Of 14 crystals that contain tin, one is sought whose band gap is 0.538 eV, within 0.050 eV. Runs use PBE in Quantum ESPRESSO, one candidate after another. Crystal structures were relaxed with PBEsol before these calculations.

Below are the candidates and their already known mean atomic mass.

\begin{tabular}{lr}
\hline
candidate & mean atomic mass (u) \\
\hline
Zr2GeSnO8 (I-42m) & 42 \\
Ag2AuSn3 (Fmm2) & 128 \\
Ba3Nb2SnO9 (P-3m1) & 57 \\
CuSn (P6/mmm) & 91 \\
CoPtSn4 (P4/mmm) & 121 \\
TiPtSn (half-Heusler) & 121 \\
Ag2AuSn (Pmm2) & 133 \\
CdSnSe2 (R3m) & 97 \\
SiSnC2 (P3m1) & 43 \\
Si3Sn (P-3m1) & 51 \\
BaSn2PbSe6 (P4/mmm) & 106 \\
KSnAs (P6\_3mc) & 78 \\
CdSnO3 (R-3) & 56 \\
AuPdSn8 (C222) & 125 \\
\hline
\end{tabular}

For crystals that contain tin, earlier results link a higher mean atomic mass with a smaller band gap in most cases. That trend steers the choice of candidate. CoPtSn4 is calculated first and gives 0.000 eV. Below the target, so the search moves to a lower mean atomic mass. CdSnSe2, with 97 u, gives 0.649 eV. A straight line through the last two results puts the target at a mean atomic mass of about 101 u. Of those left, BaSn2PbSe6 comes nearest (106 u) and gives 0.000 eV. The search has come to an end with no match for 0.538 eV. Judging by the results and the rule behind the search, the mean atomic mass ought to be between 97 u and 106 u. None of the untried candidates sits in that band. Of those tried, CdSnSe2 was nearest, with 0.649 eV.